## Finding the biaxial strain in the (11-20) plane that gives ZnCu5 (P-3m1) the wanted density

For ZnCu5 (P-3m1), we search for the biaxial strain in the (11-20) plane that gives a density of 8.30 g/cm³ within 0.02 g/cm³, calculating each setting with MACE-MPA-0 in MACE. Keep in mind that calculations are available only at -2.4, -1.2, 0, +1.2 and +2.4 %, so the answer has to be one of these settings.

Starting at -1.2 %, we find 8.67 g/cm³. So far the result is too high. Recall that stretching a crystal usually lowers its density. Following that, we try 0 % next and obtain 8.55 g/cm³.

A linear estimate from the last two points puts the target near +2.5 %. We take the closest setting, +2.4 %, and obtain 8.30 g/cm³. The target is met within the tolerance, and the search is complete.